# Locating the biaxial strain in the (0001) plane at which TiNiO3 (R-3) reaches the wanted mean nearest-neighbour distance

Task for TiNiO3 (R-3): tune the biaxial strain in the (0001) plane until the mean nearest-neighbour distance hits 1.908 Å, within 0.002 Å. All runs use PET-OMat-S in UPET 0.3.1. The setup allows runs at -2.4, -1.2, 0, +1.2 and +2.4 % and at no other settings.

We begin with -1.2 %, which yields 1.904 Å.

So far the value is too low, and stretching a crystal usually moves its atoms apart. This points to 0 % as the next setting. It gives 1.914 Å. Neither -1.2 % nor 0 % gives a result within the tolerance of the target value, although 1.908 Å lies between them and the two settings are neighbours. -1.2 % is closer, at 1.904 Å. Drawing a straight line between the two results, the target falls at about -0.7 %.